At which share of Sc replaced by Al does the band gap of Sc5GaN6 (C2/m) come to 1.93 eV, within 0.20 eV? This is determined with r2SCAN in VASP. All crystal structures were relaxed beforehand with PBEsol. Runs exist for 0, 20, 60, 80 and 100 % and for no other setting.

A first run at 20 % gives 1.03 eV. The value is too low. Since a single run gives no direction, a second run follows at 0 %, giving 0.71 eV. A linear estimate from the last two runs puts the target at about 76 %. The nearest setting available is 80 %, which gives 2.71 eV. A straight line through the last two runs reaches the target at about 49 %. The nearest available setting, 60 %, gives 1.93 eV. This meets the target within tolerance, which ends the search.